A basal-plane lattice thermal conductivity at 300 K of 11.63 W/(m K), within 2.00 W/(m K), is the target. The 9 candidates are crystals of three elements, and each is calculated individually with PET-OMat-S in UPET.

The table below lists the transverse speed of sound for each candidate. The values come from earlier calculations.

| candidate | transverse speed of sound (km/s) |
|---|---|
| MgZn2Se3 (I-4m2) | 2.3 |
| Zn5Te4Se (R3m) | 2.0 |
| Al5InP6 (P3m1) | 3.9 |
| KIrS2 (P-3m1) | 2.6 |
| Al6P5N (P31m) | 4.5 |
| GaInP2 (P3m1) | 2.9 |
| AlIn2P3 (I-4m2) | 3.0 |
| TiSiC2 (R3m) | 4.4 |
| CaMg2Sb2 (P-3m1) | 2.5 |

Earlier results for crystals of three elements point to a relation between transverse speed of sound and basal-plane lattice thermal conductivity at 300 K. A higher transverse speed of sound mostly comes with a higher basal-plane lattice thermal conductivity at 300 K. The search is guided by this relation. The first calculation is for Zn5Te4Se. It yields a basal-plane lattice thermal conductivity at 300 K of 7.91 W/(m K). Since the result is too low, MgZn2Se3 is chosen next for its higher transverse speed of sound of 2.3 km/s. It yields 12.79 W/(m K). The target was 11.63 W/(m K), and this result lies within the tolerance. This crystal is therefore the one that was sought.